At what biaxial strain in the (0001) plane does the Fermi velocity of FeSe (NiAs type) come to 2.90 ×10⁵ m/s, within 0.01 ×10⁵ m/s? Calculations with PBE in GPAW provide the answer. Only a fixed set of settings could be run, namely -1.5, -0.75, 0, +0.75 and +1.5 %.

The first run, at 0 %, gave 3.02 ×10⁵ m/s.

The result lay above the target, and with only one run the direction was unclear. A run at +1.5 % gave 3.08 ×10⁵ m/s.

Moving in that direction increased the distance from the target, so the next setting was -0.75 %, on the other side. It gave 2.96 ×10⁵ m/s.

A linear estimate from the last two results puts the target near -1.88 %. I used the closest available setting, -1.5 %, which gave 2.89 ×10⁵ m/s.

This is within the tolerance, so the search ended there after four runs.